The task was to find, among 9 crystals of the Cu3Au type, one whose elastic constant C12 was 149.9 GPa within 4.0 GPa. Candidates were calculated one at a time with PET-OMAD-S in UPET 0.3.1.

The table below lists the mean nearest-neighbour distance of each candidate from earlier calculations.

```
candidate  mean nearest-neighbour distance (Å)
ScAl3                                   2.8784
Ni3Ge                                   2.4911
YSn3                                    3.2849
Ni3Pb                                   2.6545
ZrPt3                                   2.8247
ZrAl3                                   2.8793
Ni3Sn                                   2.5997
Ni3Si                                   2.4479
MgAu3                                   2.8743
```

The choice was guided by earlier results for crystals of the Cu3Au type: a larger mean nearest-neighbour distance mostly went with a lower elastic constant C12.

1. First, ZrAl3 was calculated and gave 65.9 GPa.
2. The result was below the target, so Ni3Si came next, at a smaller mean nearest-neighbour distance of 2.4479 Å. It gave 184.9 GPa.
3. The linear estimate pointed to a mean nearest-neighbour distance of about 2.5748 Å. Among the remaining candidates, Ni3Sn was nearest with 2.5997 Å, and it gave 131.1 GPa.
4. From a straight line through the two latest results, the target lay near a mean nearest-neighbour distance of 2.5467 Å. We took Ni3Ge, at 2.4911 Å, and obtained 160.9 GPa.

The search closed after four runs without a result. Judged by the values obtained and the rule guiding the search, the mean nearest-neighbour distance sought lay between 2.4911 Å and 2.5997 Å. None of the candidates not yet computed fell within those limits. The closest value was 160.9 GPa, for Ni3Ge.